## The volume per atom of ZnCu6Bi (Pmm2) as a function of biaxial strain in the (010) plane, with a search for a target value

Here I determine, with SevenNet-l3i5 calculations in SevenNet 0.13.0, the biaxial strain in the (010) plane at which ZnCu6Bi (Pmm2) has a volume per atom of 14.407 Å³ within 0.010 Å³. Only the settings -2, -1, 0, +1 and +2 % can be calculated here.

I start at 0 %, which gives 14.520 Å³.
The last result was too high. Since stretching a crystal usually gives it more volume, the target lies toward −2 %, and that run gave 14.411 Å³.
That is close enough to the target of 14.407 Å³, and the search ends here.